At what pressure does the lattice parameter a of Ge3PbTe4 (R3m) reach 8.5183 Å, within 0.0060 Å? Calculations with r2SCAN in VASP answer this. Only 0, 1, 2 and 3 GPa are open to calculation.

Start at 3 GPa. This gives 8.4803 Å.
The value so far is too low. Since pressure usually shortens the lattice parameters, the next setting is 2 GPa. It gives 8.5188 Å.
Close enough to the target of 8.5183 Å. The search ends after two runs.